Out of 15 crystals of space group Cmcm, one is sought whose mean nearest-neighbour distance equals 2.4946 Å within 0.0600 Å. The mean nearest-neighbour distance is computed candidate by candidate with PET-MAD-S 1.6+D3(BJ) in UPET. The table below lists the candidates together with their mean atomic mass, which is already known.

| candidate | mean atomic mass (u) |
|---|---|
| AgBiCl2O | 80.7 |
| RbHO | 34.2 |
| Al2SiO5 | 20.3 |
| MgCl2 | 31.7 |
| AuC2N3 | 43.8 |
| ZrTe5 | 121.5 |
| CuC2N3 | 21.6 |
| LiC2N3 | 12.2 |
| Ta3N5 | 76.6 |
| AgC2N3 | 29.0 |
| MgGeO3 | 29.0 |
| TiSe5 | 73.8 |
| MgTi2O5 | 25.0 |
| K2AgP | 54.3 |
| LiZrCuS3 | 43.0 |

For crystals of space group Cmcm, those with a higher mean atomic mass have mostly shown a larger mean nearest-neighbour distance in earlier results. The choice of the next candidate follows this pattern. The search starts with LiC2N3, which gives 1.3530 Å. Too low a value calls for a higher mean atomic mass. The candidate TiSe5, with 73.8 u, is calculated next and gives 2.4953 Å. This crystal is therefore the one sought, and the search ends.